### Matching a desired effective hole mass within a set of crystals that contain nickel

Among 13 crystals that contain nickel, I looked for one with an effective hole mass of 1.85 mₑ within 0.07 mₑ, calculating the effective hole mass with r2SCAN in VASP 6.6.1 for one candidate at a time.

Earlier calculations provide the band gap for each of the candidates. These values are collected in the table below.

```
candidate,structure,band gap (eV)
La2NiHgO6,R-3,1.10
ZrNiO3,R-3,2.60
ScNiP,half-Heusler,0.67
Hf4NiPt3Ge4,R3m,0.89
YNbNi2Sn2,R3m,0.48
ScNiAs,half-Heusler,0.56
ThNiSn,half-Heusler,0.45
ScNiSb,half-Heusler,0.34
YVNi2Sn2,R3m,0.41
CaNi2O4,I4_1/a,0.82
YNiSb,half-Heusler,0.38
Ti2NiPtGe2,P-4m2,0.42
Rb4Ni3Pd3S8,C2,1.14
```

Within crystals that contain nickel, earlier calculations show that the effective hole mass mostly rises together with the band gap, such that a larger band gap means a larger effective hole mass. The search followed this trend.

I began with Hf4NiPt3Ge4 and found an effective hole mass of 0.39 mₑ.

With the result too low, I selected ZrNiO3, which has a larger band gap of 2.60 eV. It yielded 1.80 mₑ.

This crystal is therefore the one I was looking for.